To find where the formation energy of MgSiO3 (C2/c) equals -2.5564 eV/atom within 0.0300 eV/atom, we vary the share of Mg replaced by Zn and calculate each setting with PBEsol in GPAW 26.7.0. We compute this quantity only at 0, 25, 50, 75 and 100 %.

Starting at 100 %, we obtain a value of -2.2272 eV/atom.

Because the first run sits at an extreme setting and its value exceeds the target, every remaining candidate lies on one side. The next run uses 50 % and yields -2.5428 eV/atom. With this value inside the tolerance around the target of -2.5564 eV/atom, the search concludes.